## Matching a required density within a set of crystals of two elements

The task is to find which of 12 crystals of two elements has a density of 4.7 g/cm³, within 0.4 g/cm³. The density is calculated with BLYP in VASP, one candidate at a time. For every candidate the mean atomic mass is already known, and the table below lists it.

```
candidate           mean atomic mass (u)
Na3Bi (P6_3/mmc)                   69.49
AlP (zinc blende)                  28.98
AgRh (WC type)                    105.39
InP (rock salt)                    72.90
BeTe (zinc blende)                 68.31
PdPt (R-3m)                       150.75
La3Hf (Cu3Au type)                148.81
Zr3Ge (Fm-3m)                      86.58
KF (rock salt)                     29.05
PtRh (rock salt)                  149.00
ScAl (CsCl type)                   35.97
CuF2 (CdI2 type)                   33.85
```

Among crystals of two elements, a higher mean atomic mass has mostly gone together with a higher density in earlier results, and the search makes use of this.

We begin with Zr3Ge and obtain 6.7 g/cm³.

This is too high, so the next candidate should have a lower mean atomic mass: BeTe, with a mean atomic mass of 68.31 u. It gives 4.8 g/cm³.

Since the result is within the tolerance, the search has found its crystal.